### Selecting from crystals of four elements by longitudinal speed of sound

We search among 11 crystals of four elements for one with a longitudinal speed of sound of 5.46 km/s within 0.10 km/s, computing one candidate at a time with PBEsol in the unnamed code. We take the mean nearest-neighbour distance of each candidate from earlier calculations and collect it in the table below.

```
candidate    structure  mean nearest-neighbour distance (Å)
Zr2Si3GeO12         P2                                1.684
InCuSeS           Pmm2                                2.367
TaWSiC            Pmm2                                2.298
AlB4As2P3          R3m                                2.030
AlGaBiP           P3m1                                2.462
Ga2InSbAs2        P3m1                                2.542
Ni2Ir2SiGe        P4mm                                2.346
GeSnSeS            R3m                                2.725
LuScSi2O7           C2                                1.726
LiAgB2Se4          I-4                                2.194
InNiAuSn          P3m1                                2.612
```

Among crystals of four elements, a larger mean nearest-neighbour distance has mostly gone together with a lower longitudinal speed of sound in earlier results, and the search makes use of this.

We begin with Ni2Ir2SiGe and find 4.98 km/s.

This is too low, so we take a crystal with a smaller mean nearest-neighbour distance next: TaWSiC, whose mean nearest-neighbour distance is 2.298 Å. It gives 5.47 km/s.

This crystal is the one the search looks for, and the search ends after two runs.